**Tuning the minimum direct gap of Li2O (Pnma) by thickness of a film with (001) faces**

The aim is to find the thickness of a film with (001) faces at which Li2O (Pnma) has a minimum direct gap of 4.044 eV, within 0.007 eV. Method: HSE12s in VASP 6.6.1. Before these calculations, each structure was relaxed with HSE06. The search is limited to 5.8, 8.7, 11.7 and 14.6 Å, as runs at other settings are not possible.

At 14.6 Å the result is 4.060 eV.

Starting at the extreme setting left a value that is too high. Every remaining setting lies on one side. The next run uses 8.7 Å and gives 3.983 eV.

Since the target falls between 8.7 Å and 14.6 Å, a run at 11.7 Å follows. It gives 4.043 eV.

That result is close enough to 4.044 eV. The search stops after three runs.